Which of the crystals of space group P6/mmm has the wanted elastic constant C44

Among 12 crystals of space group P6/mmm, we looked for one with an elastic constant C44 of 103 GPa, within 4 GPa. The elastic constant C44 was calculated with PET-OMat-S in UPET, candidate by candidate. We started from earlier results. The table gives the mean nearest-neighbour distance for each candidate.

| candidate | mean nearest-neighbour distance (Å) |
|---|---|
| HfFe6Si6 | 2.41 |
| YC2 | 2.02 |
| LiCu2 | 2.45 |
| LaPd2Ge3 | 2.78 |
| LaRu3Pb2 | 2.85 |
| SrNi5 | 2.52 |
| MgCo6Sn6 | 2.65 |
| Li2Zn | 2.60 |
| TiFe6Si6 | 2.40 |
| CaMnCo10 | 2.47 |
| ThV2H2 | 2.04 |
| LaTiAl4 | 2.77 |

The choice followed earlier results for crystals of space group P6/mmm. In these, the elastic constant C44 was mostly lower where the mean nearest-neighbour distance was larger.

LiCu2 was calculated first. The elastic constant C44 was 3 GPa.

That was too low. So a crystal with a smaller mean nearest-neighbour distance came next: YC2, with 2.02 Å. It gave 167 GPa.

That was too high. So a crystal with a larger mean nearest-neighbour distance came next: HfFe6Si6, with 2.41 Å. It gave 104 GPa.

That was within the tolerance, so this crystal was the one sought. No more crystals were tried.